The task is to find the biaxial strain in the (001) plane at which the minimum direct gap of AlGaIn2O6 (Cm) reaches 1.62 eV, within 0.02 eV. Calculations with PBE in Quantum ESPRESSO answer it. Settings are fixed in advance. They are 0, +1, +2 and +3 %, and runs are possible at these only.

At 0 %, the first calculation gives 1.75 eV. No setting lies past the one used first. That first value was too high. The search can therefore move in one direction only. It moves to +2 %, which gives 1.44 eV. The last two runs suggest, on a straight line, a setting of about +0.8 %. The nearest available one is +1 %. At +1 %, the value is 1.61 eV. The target is met. The search ends here, after three runs.